Screening crystals of three elements for a target maximum zone-centre phonon frequency without LO shift

The task is to find, among 13 crystals of three elements, a crystal with a maximum zone-centre phonon frequency without LO shift of 709 cm⁻¹, within 30 cm⁻¹. Candidates are calculated one at a time with PET-MAD-S 1.6 in UPET.

The table below gives the known mean atomic mass of each candidate.

```
candidate  structure  mean atomic mass (u)
InCuSn          R-3m                  99.0
KBeN            Cmce                  20.7
Tl3SbTe3         R3m                 159.7
TaSiC2        P6_3mc                  58.3
Ga3In2N5         R3m                  50.9
CuAg2Sn      Heusler                  99.5
WMoO5           I4mm                  51.4
RuOsAs4         P2/m                  98.5
GaIn3P4         Cmmm                  67.3
Ti2SnC      P6_3/mmc                  56.6
SiGe2P4       P2_1/m                  42.5
AlGaSe3         C2/m                  66.7
Ag2AuPd         Pmm2                 129.8
```

As a guide, earlier data on crystals of three elements show that the maximum zone-centre phonon frequency without LO shift is mostly lower for those whose mean atomic mass is higher. The first candidate is RuOsAs4, with a calculated maximum zone-centre phonon frequency without LO shift of 313 cm⁻¹. The value lies below the target, so Ga3In2N5, whose mean atomic mass is lower at 50.9 u, is calculated next. It gives 714 cm⁻¹. This crystal therefore meets the criterion, and the search stops after two runs.